This memo reports a search among 12 crystals of two elements for one with a density of 8.815 g/cm³, to within 0.500 g/cm³. Candidates are calculated one after another with LAK using VASP 6.6.1.

Already available for all candidates is the mean atomic mass, shown below.

| candidate | structure | mean atomic mass (u) |
|---|---|---|
| PbO2 | Pa-3 | 79.73 |
| HgS | zinc blende | 116.33 |
| HfPt2 | I4/mmm | 189.55 |
| PbO2 | rutile | 79.73 |
| Al4Ni3 | R-3m | 40.57 |
| ZrGa3 | Cu3Au type | 75.10 |
| Ru3Si2 | P-6m2 | 71.88 |
| FePt3 | Cu3Au type | 160.27 |
| HfAl | WC type | 102.74 |
| TiO2 | P4_2/nmc | 26.62 |
| NaIn | CsCl type | 68.91 |
| BaO2 | Pnma | 56.44 |

Earlier results for crystals of two elements show that those with a higher mean atomic mass mostly have a higher density. This guides the choice of candidates.

1. A first calculation for ZrGa3 returns 6.982 g/cm³.
2. Since the result falls short, HfAl is chosen for its higher mean atomic mass of 102.74 u. Result: 8.518 g/cm³.

The crystal meets the requirement, so no further candidates are checked. Total: two runs.